Choosing among crystals that contain aluminium to match a set minimum direct gap

Which of 12 crystals that contain aluminium has a minimum direct gap of 2.826 eV, to within 0.100 eV? Calculations with G0W0@PBE in VASP 6.6.1, one candidate at a time, answer this. The geometries used here come from an earlier relaxation with PBEsol. The following table lists the candidates together with their mean atomic mass, known beforehand.

```
candidate	mean atomic mass (u)
Al3GaSb2As2 (P-4m2)	68.00
Sc2AlGaS6 (R3)	37.90
Al2Te3 (R3)	87.35
YAl2InN4 (P2/m)	39.21
AlInO3 (Imma)	37.96
Al2InSb2As (I-4m2)	81.20
AlGaAsP (P3m1)	50.65
AlGaBAs3 (P3m1)	55.38
AlGa2N3 (P6_3mc)	34.74
AlGaIn2SbAs3 (Pmm2)	84.11
Cs2LiAlH6 (Fm-3m)	30.58
Al2GaSbP2 (Cm)	51.23
```

In earlier work on crystals that contain aluminium, the minimum direct gap has generally been smaller where the mean atomic mass is higher, so we pick candidates with that in mind.

The search begins with AlGaAsP, giving 1.946 eV.

Too low, then, so we look for a lower mean atomic mass and pick AlGa2N3 (34.74 u). The result is 3.850 eV.

The last two results, taken on a straight line, reach the target at a mean atomic mass of approximately 43.30 u. The candidate closest to this value is YAl2InN4 (39.21 u), for which the result is 2.262 eV.

The linear estimate from the last two results is a mean atomic mass of about 37.62 u. The closest remaining candidate is Sc2AlGaS6, at 37.90 u, which gives 2.833 eV.

This crystal is the one sought, which ends the search after four runs.